Adjusting strain along [001] under uniaxial stress to reach a target volume per atom in NbAlO4 (Cmmm)

The aim is to find the strain along [001] under uniaxial stress that brings the volume per atom of NbAlO4 (Cmmm) to 10.19 Å³, to within 0.01 Å³. Each run is a calculation with LDA in VASP. Calculations are available only at 0, +1, +2 and +3 %.

A first run at 0 % yields 10.09 Å³.

So far the value is too low. It is known that stretching a crystal usually gives it more volume, and this points to +2 % as the next setting. The calculation there gives 10.16 Å³.

Drawing a straight line through the last two results puts the target near +2.9 %. The run is made at +3 %, the nearest available setting, and gives 10.19 Å³.

That is close enough to the target of 10.19 Å³, and the search stops here.